# Finding the biaxial strain in its plane that gives SnO (single layer) a chosen mean nearest-neighbour distance

The target is a mean nearest-neighbour distance of 2.2206 Å for SnO (single layer), within 0.0020 Å. The setting to vary is the biaxial strain in its plane. Each run uses PBEsol in GPAW. We can run the calculation at -2, -1, 0, +1 and +2 %, and at no other setting.

At +1 %, the first run yields 2.2311 Å. The value so far is too high. We know that stretching a crystal usually moves its atoms apart. The next setting is therefore -1 %. It gives 2.2120 Å.

A linear estimate puts the target at about -0.1 %. The closest setting we can use is 0 %. This yields 2.2215 Å. This is close enough. The search is complete after three runs.

The next table gives each run from this solution in sequence.

```
strain (%),mean nearest-neighbour distance (Å)
1,2.2311
-1,2.2120
0,2.2215
```